**Tuning the Debye temperature of B2PN (P3m1) through the shear strain between [11-20] and [1-100]**

The target for B2PN (P3m1) is a Debye temperature of 1204.79 K, within 7.00 K. The setting to find is the shear strain between [11-20] and [1-100], and PBEsol calculations in Quantum ESPRESSO are used for it. The available settings are 0, +1.8, +3.6 and +5.4 %, and no others.

A first run at +5.4 % comes out at 1182.85 K. Too low on the first run, at the edge of the range. Only one direction is left to search. With +1.8 %, the result is 1233.21 K. The linear estimate from the last two runs is about +3.8 %. The closest available setting is +3.6 %, and it gives 1219.01 K. Between +3.6 % and +5.4 % there are no other settings, and the target of 1204.79 K lies between their results. Neither result is within the tolerance, so no setting fits. The best we have is +3.6 %, giving 1219.01 K. A linear estimate places the target near +4.3 %.

All runs described above, in the order they were made:

| strain (%) | elastic Debye temperature (K) |
|---|---|
| 5.4 | 1182.85 |
| 1.8 | 1233.21 |
| 3.6 | 1219.01 |